The aim is to find, among 9 crystals that contain germanium, one with a minimum direct gap of 0.82 eV, within 0.07 eV. Candidates are calculated one by one with LDA in CP2K. Before these calculations, all structures had been relaxed with rev-vdW-DF2.

The candidates and their known mean atomic masses:

```
candidate	structure	mean atomic mass (u)
Ge4Te2SeS	Pm	82
GeBi3SbTe7	P3m1	143
MgGeO2	C2/m	32
GePbS3	P2_1/c	75
GeBi2Sb2Te7	P-3m1	136
ZnGeO2	P4/nmm	43
GeSnO2	P4/nmm	56
Mg2CdGeO4	P4mm	37
Ge2BiSb3Te8	Pm	124
```

In earlier results for crystals that contain germanium, those with a higher mean atomic mass mostly have a smaller minimum direct gap. The choice of candidate follows this trend.

The first candidate is Ge4Te2SeS, with a minimum direct gap of 0.48 eV. Below the target. Next is GeSnO2, whose mean atomic mass is lower at 56 u, giving 1.86 eV. A linear estimate gives a mean atomic mass of about 76 u for the target. Among those left, GePbS3 with 75 u is closest, and its value is 1.69 eV. The search closes here. From the results and the rule used to pick candidates, the wanted mean atomic mass lies between 75 u and 82 u, and none of the untried crystals has a value in that range. Closest so far: Ge4Te2SeS, with 0.48 eV.